## Locating a target band gap among crystals of 5 elements

Suppose we need a crystal with a band gap of 1.948 eV, within 0.100 eV, from a set of 11 crystals of 5 elements. Calculations with B3LYP in VASP 6.6.1 are done for one candidate after another. All structures were first relaxed with r2SCAN and then used as they were. The following table gives the known mean atomic mass for every candidate.

```
candidate            mean atomic mass (u)
AlGa2In2AsP4 (Cm)                   59.49
Mg3Sc2Al3InO12 (Cm)                 26.22
Li2ZnGeTe2Se2 (P1)                  70.63
YScTaNbO8 (P2)                      44.64
BaSrZrTiO6 (F-43m)                  46.00
AlGaIn3AsP4 (Cm)                    64.00
Y2Sc2AlInN6 (P2/m)                  41.13
BaSrTaAlO6 (F-43m)                  52.89
BaLaTiAlO6 (F-43m)                  44.71
K3Ta2NbB2O12 (Amm2)                 39.29
Al4In2SbAs3P2 (Cm)                  62.17
```

Earlier results for crystals of 5 elements show that those with a higher mean atomic mass mostly have a smaller band gap. This guides the choice of the next candidate.

Starting with Mg3Sc2Al3InO12, we obtain 5.825 eV. The result is too high. Following the rule of thumb, we pick AlGa2In2AsP4, which has a higher mean atomic mass of 59.49 u, and obtain 2.175 eV. Joining the two most recent results by a straight line, the target should lie at a mean atomic mass of roughly 61.56 u. We therefore try Al4In2SbAs3P2 (62.17 u) and obtain 1.967 eV. The result agrees with 1.948 eV within the tolerance, so this is the crystal that was sought.